We want the lattice parameter a of GaP (zinc blende) to equal 5.205 Å, within 0.050 Å. The setting we vary is the share of P replaced by N. Each run is an LDA calculation in CP2K 2026.2. Only the following settings can be chosen for a run: 0, 25, 50, 75 and 100 %.

At 0 %, the first calculation yields 5.403 Å. The first run sat at one end of the range of settings, and its result came out too high. That leaves settings on one side only. The next run, at 50 %, gives 4.946 Å. Let us use a straight line through the last two results. It suggests about 22 %. The closest setting we can run is 25 %. The result there is 5.173 Å. That is what we wanted. The target of 5.205 Å is reached within the tolerance, and the search ends after three runs.